Finding the strain along [010] under uniaxial stress that gives WMoO6 (Amm2) a wanted minimum direct gap

The aim is to find the strain along [010] under uniaxial stress at which WMoO6 (Amm2) has a minimum direct gap of 1.962 eV, to within 0.020 eV. Runs are made with r2SCAN in VASP. The calculations are limited to -1.5, 0, +1.5 and +3 %, and no other settings are possible.

At +1.5 % the result is 1.931 eV. That is lower than wanted, but from one run the direction is unclear. A run at 0 % gives 1.858 eV. That moved away from the target. Going the other way, to +3 %, gives 2.018 eV. The best that the available settings offer is +1.5 %, with 1.931 eV, and that is still outside the tolerance. The target 1.962 eV lies between the results for the neighbouring settings +1.5 % and +3 %. A straight line through those two results crosses the target at about +2.0 %.

For reference, here are the runs described above, listed in the order they were done.

```
strain (%)  minimum direct gap (eV)
1.5                           1.931
0                             1.858
3                             2.018
```